Calculations with PET-MAD-S 1.6, run in UPET, are used to find the biaxial strain in the (0001) plane at which RhRu3 (P-6m2) has a volume per atom of 13.50 Å³ to within 0.02 Å³. Only the following settings can be calculated: -1.5, -1, -0.5 and 0 %.

A first run at -0.5 % yields 13.46 Å³. With the result too low and given that stretching a crystal usually gives it more volume, the search moves to 0 %: 13.56 Å³. No available setting gives 13.50 Å³ within the tolerance. The neighbouring settings -0.5 % and 0 % bracket it, and -0.5 % is the closer, with 13.46 Å³. On a straight line between them, the target is reached at about -0.30 %.